## Finding the pressure that gives Ti4Co7Ge6 (Im-3m) a desired volume per atom

The question addressed here is at which pressure the volume per atom of Ti4Co7Ge6 (Im-3m) reaches 12.487 Å³, within 0.020 Å³, and it is answered by r2SCAN calculations in the unnamed plane-wave code. Calculations are available only at 0, 1.5, 3, 4.5 and 6 GPa, so the answer can be given only in terms of these settings.

The search begins at 0 GPa, where the calculation yields 12.866 Å³.

It is established that pressure lowers the volume per atom. As the value found up to this point is too high, the search continued at 1.5 GPa, where the calculation gave 12.766 Å³.

A linear estimate from the two latest runs gives about 5.7 GPa for the target, and the nearest available setting, 6 GPa, produces 12.492 Å³.

This falls within the tolerance around the target of 12.487 Å³, so the search closes after three runs.